This entry records the search for the pressure at which the density of In2NiCu2Ag3 (R3m) reaches 10.88 g/cm³, within 0.07 g/cm³. Each run is a PET-OMAD-S calculation performed in UPET 0.3.1. Calculations are available only at the following settings: 0, 5, 10, 15 and 20 GPa.

The initial setting is 0 GPa, and the corresponding result is 9.87 g/cm³.

So far the result is too low. It is known that pressure raises the density. The search therefore moves to 10 GPa, which yields 10.61 g/cm³.

Linear estimation from the two latest results suggests a setting of about 13.6 GPa. The nearest one available, 15 GPa, returns 10.90 g/cm³.

This lies within the tolerance around the target of 10.88 g/cm³, and the search ends after three runs.

A complete list of the runs, arranged in the order in which they were made, is given in the table below.

| pressure (GPa) | density (g/cm³) |
|---|---|
| 0 | 9.87 |
| 10 | 10.61 |
| 15 | 10.90 |